Let's find which of 14 films with (11-20) faces reaches a surface energy of 1.74 J/m², within 0.07 J/m². The surface energy of each candidate comes from PET-OMat-S in UPET, one at a time.

We can start from what earlier calculations tell us, namely the mean nearest-neighbour distance of each candidate:

| candidate | crystal structure | film | mean nearest-neighbour distance (Å) |
|---|---|---|---|
| CoRh(11-20) | R-3m | 7.8 Å | 2.518 |
| Ga2AuBi3(11-20) | P6/mmm | 10.9 Å | 2.946 |
| Al3InN4(11-20) | P3m1 | 4.8 Å | 1.875 |
| In2BSb2P(11-20) | P3m1 | 4.2 Å | 2.385 |
| GaIn2Sb2As(11-20) | P3m1 | 4.4 Å | 2.648 |
| SiSnC2(11-20) | R3m | 6.7 Å | 1.907 |
| HfWN2(11-20) | P-6m2 | 7.4 Å | 2.114 |
| AlGa2As3(11-20) | P3m1 | 10.2 Å | 2.470 |
| CrPtTe2(11-20) | P-3m1 | 4.2 Å | 2.676 |
| Zn4CdSe5(11-20) | R3m | 4.0 Å | 2.424 |
| NiSb(11-20) | NiAs type | 7.8 Å | 2.533 |
| Li2ICl(11-20) | R-3m | 6.0 Å | 2.580 |
| Y2Ni2BiSb(11-20) | R3m | 6.8 Å | 2.669 |
| CdPb3S4(11-20) | R-3m | 4.2 Å | 2.661 |

Among films with (11-20) faces, a larger mean nearest-neighbour distance has mostly gone with a lower surface energy in earlier results, so we can use the mean nearest-neighbour distance as a guide. We start with Zn4CdSe5(11-20), and its surface energy comes out at 0.21 J/m². Since that's too low, we look for a smaller mean nearest-neighbour distance. For Al3InN4(11-20) the mean nearest-neighbour distance is 1.875 Å, and the result is 1.77 J/m². That meets the target of 1.74 J/m² within the tolerance, so this crystal is the answer. The search took two runs.